The task: among 12 crystals that contain sodium, find one with a shear modulus of 23.5 GPa, give or take 1.0 GPa. Each candidate is calculated separately with PET-OMAD-S, using UPET 0.3.1. From earlier calculations we already know the volume per atom of every candidate:

```
candidate            volume per atom (Å³)
Na2LiCuSe2 (P-6m2)                  19.72
NaV2BiO7 (C2)                       15.05
KNaHgTe2 (P-4m2)                    36.32
Na4HF3 (Pm-3m)                      12.75
NaLiH2 (P4/mmm)                     11.06
NaReO4 (I4_1/a)                     13.98
NaHg2 (P6/mmm)                      23.25
Na6AsPSe8 (P-4)                     23.99
NaSc2HgTe4 (P4/mmm)                 26.43
KNa2 (P6_3/mmc)                     46.68
NaCaP (P-62m)                       22.18
Na4BrCl3 (Pm-3m)                    23.15
```

This trend holds for crystals that contain sodium in earlier results: a larger volume per atom mostly comes with a lower shear modulus. It helps us decide which candidate to try. As a first try we take Na6AsPSe8. The calculated shear modulus is 9.2 GPa. Since the result is too low, NaLiH2 comes next. Its volume per atom of 11.06 Å³ is smaller. The calculation gives 23.6 GPa. This crystal fits the target, and the search is done.